Searching crystals of three elements for a wanted median optical transition energy

Here we ask which of 13 crystals of three elements comes within 0.3 eV of a median optical transition energy of 11.9 eV. Calculations with HSE06 in VASP are run for one candidate after another.

For each candidate, the minimum direct gap is already known from earlier calculations. The values are collected in the following table.

<table>
<tr><th>candidate</th><th>minimum direct gap (eV)</th></tr>
<tr><td>CuBSe2 (I-42d)</td><td>2.413</td></tr>
<tr><td>Ba2SnO4 (I4/mmm)</td><td>4.790</td></tr>
<tr><td>LaAlO3 (cubic perovskite)</td><td>5.054</td></tr>
<tr><td>NbTlF8 (Amm2)</td><td>4.291</td></tr>
<tr><td>ZnSnP2 (I-42d)</td><td>1.713</td></tr>
<tr><td>SrTiO3 (cubic perovskite)</td><td>3.705</td></tr>
<tr><td>CsCdF3 (cubic perovskite)</td><td>6.513</td></tr>
<tr><td>Ca2GeO4 (I4/mmm)</td><td>5.633</td></tr>
<tr><td>KCdF3 (cubic perovskite)</td><td>6.848</td></tr>
<tr><td>AlCuSe2 (P6_3/mmc)</td><td>2.203</td></tr>
<tr><td>SrSnO3 (Imma)</td><td>3.551</td></tr>
<tr><td>AlAgSe2 (I-42d)</td><td>2.326</td></tr>
<tr><td>VTlF8 (Amm2)</td><td>4.191</td></tr>
</table>

For crystals of three elements, earlier results point to a simple trend: the minimum direct gap and the median optical transition energy tend to rise together, so a larger minimum direct gap mostly means a higher median optical transition energy. That trend guides our choice.

The search opens with AlAgSe2, whose calculated median optical transition energy is 6.6 eV. That is too low, so next we take a crystal with a larger minimum direct gap: Ba2SnO4, whose minimum direct gap is 4.790 eV. It gives 10.5 eV. Joining the last two results with a straight line points to a minimum direct gap of about 5.675 eV. Among the remaining crystals, Ca2GeO4 is closest with 5.633 eV. It yields 11.7 eV. This is the crystal that meets the target, found after three runs.